Selecting from crystals that contain niobium by formation energy

We look among 9 crystals that contain niobium for one whose formation energy equals -0.93 eV/atom to within 0.06 eV/atom. Each candidate in turn receives a SevenNet-l3i5 calculation in SevenNet 0.13.0. The table below gives the known mean atomic mass of each candidate.

| candidate | mean atomic mass (u) |
|---|---|
| NaNb2HO6 (R3) | 31 |
| NbCu2BiO6 (R-3) | 52 |
| Nb3S4 (P6_3/m) | 58 |
| Na2TaNbO6 (Fm-3m) | 42 |
| Nb2VB6 (R-3m) | 34 |
| Ta2NbPS10 (Pmm2) | 58 |
| NbN (zinc blende) | 53 |
| Ta2Nb2VN5 (C2/m) | 67 |
| Nb4BPTe2 (P-3m1) | 84 |

Earlier results for crystals that contain niobium show that those with a higher mean atomic mass mostly have a higher formation energy. This guides the choice of candidates.

The search starts with Nb3S4. Its formation energy is -1.11 eV/atom.

We are below the target and move to Ta2Nb2VN5, whose mean atomic mass of 67 u is higher. This gives -0.96 eV/atom.

This crystal matches the target -0.93 eV/atom and ends the search after two runs.